A target ionisation energy sought within films with (11-20) faces

From a set of 9 films with (11-20) faces, a crystal with an ionisation energy of 4.026 eV (tolerance 0.080 eV) is sought. The calculations are carried out with LDA in SIESTA, for one candidate at a time. The calculations start from structures that had already been relaxed at the HSE06 level.

The following table lists the band gap of the candidates, taken from previous calculations.

```
candidate          crystal structure    film  band gap (eV)
ZnInAsTe(11-20)                  R3m   4.3 Å            1.8
BaMg2As2(11-20)                P-3m1   8.9 Å            1.3
ZnHgS2(11-20)                    R3m   7.9 Å            1.6
CuScO2(11-20)                   R-3m   9.6 Å            2.4
RbGaSbH(11-20)                  P3m1   8.7 Å            1.4
MgSnPbSe3(11-20)                P3m1   6.2 Å            0.5
Zn2Cd2SeS3(11-20)                R3m  10.0 Å            1.8
Mg3N2(11-20)                    R-3c   8.1 Å            0.6
ZnInAsSe(11-20)                  R3m   8.3 Å            1.3
```

For films with (11-20) faces, previous results show a tendency for the ionisation energy to be higher where the band gap is larger. This is used to guide the search. For the first candidate, Zn2Cd2SeS3(11-20), the calculation yields 5.936 eV. Too high, so Mg3N2(11-20) is tried next, with a smaller band gap of 0.6 eV. Its result is 2.748 eV. Too low. The search turns to BaMg2As2(11-20), whose band gap of 1.3 eV is larger, and finds 3.951 eV. This is close enough to the target of 4.026 eV, and the search concludes with this crystal after three runs.